## Which strain along [001] under uniaxial stress gives ZnCd3Te2Se2 (Cm) the wanted minimum direct gap

The task is to find the strain along [001] under uniaxial stress at which ZnCd3Te2Se2 (Cm) has a minimum direct gap of 0.98 eV, to within 0.01 eV. The calculations use r2SCAN in GPAW. The calculations can be set up for the following settings and no others: -3, -2, -1 and 0 %.

The first run, at 0 %, gives 0.95 eV. The first result, taken at an end of the range, was too low. This leaves only one direction open. Running with -1 % gives 0.99 eV. The value is close enough to the target, so the search ends after two runs. Between the runs, the value of 0.98 eV itself is reached at roughly -0.75 %.